## Adjustment of strain along [010] under uniaxial stress toward a set density for Ga5SbAs4 (Cm)

The density of Ga5SbAs4 (Cm) was to be brought to 5.05 g/cm³, within 0.01 g/cm³, by choosing the strain along [010] under uniaxial stress. Each run used GFN1-xTB in tblite 0.8.0. Runs were possible only at 0, +1.5, +3 and +4.5 %.

A first calculation at +4.5 % returned 5.02 g/cm³. The value so far was too low. Since stretching a crystal usually lowers its density, the next run used +3 %, which gave 5.05 g/cm³. This was close enough to 5.05 g/cm³ to end the search. In total it took two runs.